Using PBE in CP2K, I look for the strain along [11-20] under uniaxial stress at which TaNbN2 (P-6m2) reaches a mean nearest-neighbour distance of 2.2239 Å, within 0.0008 Å. Available settings: 0, +1.5, +3 and +4.5 %. Calculations at other settings are not possible.

Starting at 0 %, I get 2.2297 Å. My first run used the setting at one end of the range, and its result came out too high. That leaves only settings on one side, so I ran +3 % next, which gives 2.2188 Å. Drawing a straight line through the last two results puts the target near +1.6 %. At +1.5 %, the nearest setting, I obtain 2.2239 Å. This result lies within the tolerance of the target, and I stop after three runs.